Search among crystals of space group R-3 that contain sulfur for a given formation energy

The question is which of 10 crystals of space group R-3 that contain sulfur reaches a formation energy of -0.31 eV/atom, with a tolerance of 0.04 eV/atom. Candidates are calculated individually with PBEsol in GPAW.

For each candidate, the mean atomic mass is available in advance:

```
candidate  mean atomic mass (u)
Li2VBiS6                  46.62
MgTiS3                    33.67
ScCu3S3                   47.40
Li2NbVS6                  35.01
Li2BiSbS6                 53.70
Cu3BiS3                   70.83
Li2NbBiS6                 50.81
AlInS3                    47.60
Ti3NiS6                   39.47
Li3SbS3                   34.11
```

Earlier results for crystals of space group R-3 that contain sulfur show that those with a higher mean atomic mass mostly have a higher formation energy. This guides the choice of the next candidate.

The first candidate is Li3SbS3, with a formation energy of -0.94 eV/atom.

To bring the value up, Li2BiSbS6 is calculated next, with a higher mean atomic mass of 53.70 u. It yields -0.31 eV/atom.

This crystal is the one that was looked for, and the search ends here.